**Biaxial strain in the (0001) plane and the density of VSbS4 (P3m1)**

For VSbS4 (P3m1), the biaxial strain in the (0001) plane is sought that gives a density of 4.224 g/cm³ to within 0.010 g/cm³. Each setting is evaluated with PBE+D3(BJ) in VASP. Runs can be carried out at -3, -2, -1 and 0 %, and at no other settings.

Starting at 0 %, the calculation returns 4.190 g/cm³. It is known that stretching a crystal usually lowers its density. With the current value too low, the search therefore continues at -2 %, where the result is 4.307 g/cm³. A linear estimate based on the last two results gives about -0.6 %. At -1 %, the nearest available setting, the value is 4.247 g/cm³. The target 4.224 g/cm³ falls between the results for -1 % and 0 %, which are adjacent settings. Both miss the tolerance. Closest: -1 %, at 4.247 g/cm³. A straight line between the two results crosses the target near -0.6 %.

Listed in the table that follows are all of the runs discussed above, from first to last.

```
strain (%)  density (g/cm³)
0                     4.190
-2                    4.307
-1                    4.247
```